Finding the pressure at which YIn3 (Cu3Au type) reaches a target electron mean free path at 300 K

I looked for the pressure that brings the electron mean free path at 300 K of YIn3 (Cu3Au type) to 11.3 nm, within 0.2 nm, using PBEsol in the unnamed code and trying one setting after another. I should add that I can only run the calculations at 0, 2, 4, 6 and 8 GPa and at nothing in between.

At 0 GPa, the first calculation came out at 9.6 nm. Since the starting run sat at the extreme end of the range and its result was already too low, the search could only move the other way. I tried 2 GPa next and got 10.4 nm. A linear estimate from the last two runs gives roughly 4.2 GPa, and since 4 GPa is the nearest available setting, I ran that and obtained 11.2 nm. Since this lies within the tolerance, the search was complete after three runs.